Among 14 films with (110) faces that contain ruthenium, the target is a work function of 4.557 eV to within 0.030 eV. Calculations use PBEsol in the unnamed plane-wave code and treat one candidate at a time. The table below lists the mean nearest-neighbour distance of every candidate, taken from earlier calculations.

<table>
<tr><th>candidate</th><th>crystal structure</th><th>film</th><th>mean nearest-neighbour distance (Å)</th></tr>
<tr><td>Sc3AuRu2(110)</td><td>P4/mmm</td><td>9.2 Å</td><td>2.686</td></tr>
<tr><td>LiIn2Ru(110)</td><td>Heusler</td><td>6.8 Å</td><td>2.745</td></tr>
<tr><td>Al2CuRu(110)</td><td>P4/mmm</td><td>4.3 Å</td><td>2.539</td></tr>
<tr><td>Ta5RuW4(110)</td><td>P4/mmm</td><td>9.0 Å</td><td>2.691</td></tr>
<tr><td>Al2CoRu(110)</td><td>P4/mmm</td><td>8.2 Å</td><td>2.464</td></tr>
<tr><td>CoRu2Sn(110)</td><td>Heusler</td><td>6.5 Å</td><td>2.557</td></tr>
<tr><td>Al5Cu3Ru2(110)</td><td>C2/m</td><td>4.0 Å</td><td>2.450</td></tr>
<tr><td>RuO2(110)</td><td>Pa-3</td><td>6.8 Å</td><td>1.886</td></tr>
<tr><td>TiNbRu2(110)</td><td>–</td><td>9 Å, Ru at the surface</td><td>2.602</td></tr>
<tr><td>Ta2CoRu(110)</td><td>P4/mmm</td><td>4.3 Å</td><td>2.466</td></tr>
<tr><td>TaNbRu2(110)</td><td>P4/mmm</td><td>8.6 Å</td><td>2.626</td></tr>
<tr><td>RuOsB4(110)</td><td>Pmm2</td><td>9.7 Å</td><td>1.903</td></tr>
<tr><td>Al6Ni5Ru5Si4(110)</td><td>–</td><td>10 Å, Si at the surface</td><td>2.464</td></tr>
<tr><td>Ti4Al6Ni5Ru5(110)</td><td>–</td><td>10 Å, Ti at the surface</td><td>2.486</td></tr>
</table>

Earlier results for films with (110) faces that contain ruthenium show that those with a larger mean nearest-neighbour distance mostly have a smaller work function. This guides the choice of candidates. The search begins with Ta2CoRu(110), which gives 4.377 eV. The result falls short of the target. Moving to a smaller mean nearest-neighbour distance, we take Al5Cu3Ru2(110) (2.450 Å), which gives 4.566 eV. With this result the crystal in question is found, after two runs.